Step by step: choosing the biaxial strain in the (001) plane for a wanted minimum direct gap in Si2GeN4 (P2_1/m)

We searched for the biaxial strain in the (001) plane at which Si2GeN4 (P2_1/m) had a minimum direct gap of 3.89 eV, allowing a deviation of 0.02 eV. All runs used GFN1-xTB in tblite 0.8.0. We could only run calculations at -1.6, -0.8, 0, +0.8 and +1.6 %, so we limited the search to these settings.

As a starting point we chose −1.6 %. The result was 3.99 eV. We had started at one end of the range, and the result there was already too high. Because no setting lay further out on that side, the search could only continue in the other direction. The next run used −0.8 % and returned 3.96 eV. Using a linear estimate from the last two runs, we expected the target at about +1.07 %. The run at +0.8 %, the nearest available setting, gave 3.80 eV. From the last two points, a straight line gave about −0.10 % for the target. The nearest available setting was 0 %. It gave 3.88 eV. That result fell within the tolerance of the target, and we ended the search after four runs.